SiC (R3m): minimum optical phonon frequency against strain along [1-100] under uniaxial stress

Problem: find the strain along [1-100] under uniaxial stress at which the minimum optical phonon frequency of SiC (R3m) reaches 76.4 cm⁻¹ within 0.8 cm⁻¹. The minimum optical phonon frequency is calculated with MEAM in LAMMPS. Calculations are available only at the following settings: -3, -1.5, 0, +1.5 and +3 %.

At 0 % the calculation yields 82.2 cm⁻¹.
Too high. With one point the direction is undetermined, so the next run is at -1.5 %: 84.2 cm⁻¹.
The linear estimate based on the last two runs is +4.3 %. At +3 %, the nearest setting available, the result is 74.6 cm⁻¹.
Assuming a straight line through the last two results, the target lies near +2.2 %. The run is made at the closest available setting, +1.5 %, and gives 78.7 cm⁻¹.
The target 76.4 cm⁻¹ is bracketed by the results for the adjacent settings +1.5 % and +3 %, and neither result is within the tolerance. Of the two, +3 % comes closer, at 74.6 cm⁻¹. Interpolating linearly, the target would be reached near +2.3 %.

The runs are summarized in the following table, in chronological order.

```
strain (%)  min. optical phonon at Γ (cm⁻¹)
0                                      82.2
-1.5                                   84.2
3                                      74.6
1.5                                    78.7
```